**Candidate search by surface energy across films with (10-10) faces**

This memo reports a search among 13 films with (10-10) faces for one with a surface energy of 0.4 J/m², to within 0.1 J/m². Candidates are calculated one after another with EAM using LAMMPS 22 Jul 2025. Below are the candidates with their mean nearest-neighbour distance, obtained in earlier calculations.

| candidate | crystal structure | film | mean nearest-neighbour distance (Å) |
|---|---|---|---|
| AlCu(10-10) | R-3m | 7.1 Å | 2.514 |
| W2Mo(10-10) | CdI2 type | 3.9 Å | 2.617 |
| AuPt(10-10) | R-3m | 5.8 Å | 2.720 |
| Cu2Ag(10-10) | P-3m1 | 11.7 Å | 2.541 |
| Al3CoNi2(10-10) | P-3m1 | 14.0 Å | 2.430 |
| FeNi(10-10) | R-3m | 5.8 Å | 2.448 |
| Pd(10-10) | P6_3/mmc | 4.7 Å | 2.616 |
| Mg(10-10) | hcp | 22.0 Å | 3.159 |
| Cu(10-10) | hcp | 8.7 Å | 2.525 |
| NiPd(10-10) | R-3m | 4.7 Å | 2.488 |
| Ti(10-10) | hcp | 7.6 Å | 2.882 |
| AuPd(10-10) | R-3m | 5.7 Å | 2.711 |
| Ni2Pd(10-10) | CdI2 type | 6.9 Å | 2.481 |

Guided by earlier results for films with (10-10) faces, where a larger mean nearest-neighbour distance mostly came with a lower surface energy, the search picks candidates accordingly.

Starting with Pd(10-10) gives a surface energy of 1.2 J/m². That is too high, so a crystal with a larger mean nearest-neighbour distance is next: Ti(10-10), with a mean nearest-neighbour distance of 2.882 Å. It gives 1.4 J/m². Ti(10-10) goes against the rule of thumb, showing that mean nearest-neighbour distance does not fully determine the result. Further candidates follow. Next, Mg(10-10), picked for its larger mean nearest-neighbour distance of 3.159 Å because the last value was too high. It returns 0.4 J/m². This is the crystal the search was looking for, so it ends here.